In this exercise, the Fermi velocity of 12 elemental crystals is calculated one candidate at a time, using LDA in GPAW, until one comes within 0.3 ×10⁵ m/s of 13.3 ×10⁵ m/s.

The table below lists the volume per atom of every candidate, taken from earlier calculations.

```
candidate  structure  volume per atom (Å³)
Li               hcp                 19.12
Ta               bcc                 17.20
Co               bcc                 10.29
Au               hcp                 16.88
Rh            I4/mmm                 13.62
Rh               fcc                 13.29
Ge          I4_1/amd                 17.91
Se             Pm-3m                 21.14
In          I4_1/amd                 25.16
Cu            I4/mmm                 11.04
Tl               bcc                 27.02
Nb               bcc                 17.05
```

For elemental crystals, previous calculations suggest that the volume per atom and the Fermi velocity tend to rise together. We choose the next candidate on that basis.

We start with Au. Its Fermi velocity is calculated to be 12.9 ×10⁵ m/s.

Too low. A larger volume per atom should help, so Ta is next, with a volume per atom of 17.20 Å³. It gives 6.3 ×10⁵ m/s.

The rule of thumb fails here: Ta lies further from the target than before. The volume per atom is not all that counts, and the search continues. Since the value is too low, we try In, whose volume per atom is larger at 25.16 Å³. The result is 13.4 ×10⁵ m/s.

That matches the target of 13.3 ×10⁵ m/s within the tolerance, and the search is complete after three runs.